### Search among films that contain arsenic for a target ionisation energy

This section looks for an ionisation energy of 4.81 eV among 11 films that contain arsenic, with a tolerance of 0.03 eV. Calculations use PBEsol in GPAW 26.7.0 and are done one by one.

Earlier calculations provide the mean nearest-neighbour distance for all candidates. They are listed here.

| candidate | crystal structure | film | mean nearest-neighbour distance (Å) |
|---|---|---|---|
| GaAgAsBr(010) | Cc | 4.2 Å | 2.44 |
| Al3AsP2(11-20) | P3m1 | 5.9 Å | 2.36 |
| AlGa3SbAs3(010) | Cm | 6.1 Å | 2.48 |
| LiBeAs(100) | P4/nmm | 11.2 Å | 2.38 |
| Ga2InAs3(11-20) | P3m1 | 8.2 Å | 2.48 |
| Al2InSbAs2(100) | Imm2 | 6.3 Å | 2.53 |
| Ga5Sb3As2(11-20) | R3m | 6.3 Å | 2.55 |
| Al2GaAs3(010) | Imm2 | 12.1 Å | 2.45 |
| Al3SbAs2(100) | Imm2 | 4.1 Å | 2.44 |
| Ga3In2SbAs4(010) | Cm | 4.2 Å | 2.48 |
| Al2AsP(11-20) | R3m | 13.8 Å | 2.38 |

The choice is guided by earlier results for films that contain arsenic. In these, the ionisation energy is mostly lower where the mean nearest-neighbour distance is larger. A first calculation on Al2InSbAs2(100) gives 4.94 eV. The result exceeds the target. We move to Ga5Sb3As2(11-20), with a larger mean nearest-neighbour distance of 2.55 Å, and get 4.79 eV. This is the crystal sought. The search ends after two runs.